The target is a mean nearest-neighbour distance of 2.514 Å for Mo2TeSeS2 (P3m1), within 0.001 Å, and the variable to adjust is the biaxial strain in the (0001) plane. Each run was a calculation with PBE+D3(BJ) in GPAW 26.7.0. Only a fixed set of settings was available for the calculations, namely -2.4, -1.2, 0, +1.2 and +2.4 %, so the answer has to be one of these.

At +1.2 %, the first calculation gives 2.507 Å.

It is known that stretching a crystal usually moves its atoms apart. As the result up to this point was too low, this pointed towards +2.4 %, which gave 2.514 Å. This lies close enough to the target of 2.514 Å, and the search was therefore stopped after two runs.